This example searches among 9 crystals of space group I-42m. The goal is a band gap of 1.0 eV, within 0.1 eV. Each run calculates one candidate with PBE in VASP. We start from the mean atomic mass, which is known for all candidates:

```
candidate	mean atomic mass (u)
Zn3BeTe4	89.4
Al3GaSb4	79.7
YAl3N4	28.2
CdHg3S4	105.3
CdSnBi2Te4	144.9
Ga3BAs4	65.0
Cd4Se3S	89.8
MgCd3Te4	109.0
AlGa3Sb4	90.4
```

Among crystals of space group I-42m, a higher mean atomic mass mostly goes with a smaller band gap. This is known from earlier results, and it guides our choice. First we calculate YAl3N4. This gives 2.5 eV. This is too high. So we pick a crystal with a higher mean atomic mass: Zn3BeTe4, with 89.4 u. It gives 1.6 eV. The result lies above the target. So we turn to MgCd3Te4, which has a higher mean atomic mass of 109.0 u. Its value is 1.0 eV. This matches the target of 1.0 eV, so this crystal is the answer.